### Selecting a crystal from the crystals that contain gallium by its band gap

Among 10 crystals that contain gallium, we searched for one with a band gap of 0.807 eV, within 0.060 eV, calculating one candidate at a time with GPAW 26.7.0 at the PBE level. All calculations were carried out on structures that had been relaxed beforehand using PBEsol.

Each candidate's mean atomic mass, known in advance, is listed below.

```
candidate    structure  mean atomic mass (u)
Al2GaAs2P         Imm2                    51
AlGa2In2Sb5         P1                   100
Ga6As5N           P31m                    67
GaBP2             P3m1                    36
Lu2GaInSe6       P-6m2                   101
Ga2InN3             Cm                    49
Al3Ga3Sb2P4         Cm                    55
GaInO3             R32                    47
Ga3Sb2As         I-4m2                    88
YSc2GaN4            Cm                    38
```

Earlier results for crystals that contain gallium show that those with a higher mean atomic mass mostly have a smaller band gap. This guides the choice among the candidates. A first calculation for Ga3Sb2As gives 0.000 eV. The value lies below the target, and the next candidate, Al3Ga3Sb2P4, has a lower mean atomic mass of 55 u. It yields 0.840 eV. This matches the target of 0.807 eV within the tolerance, so this crystal is the one in question.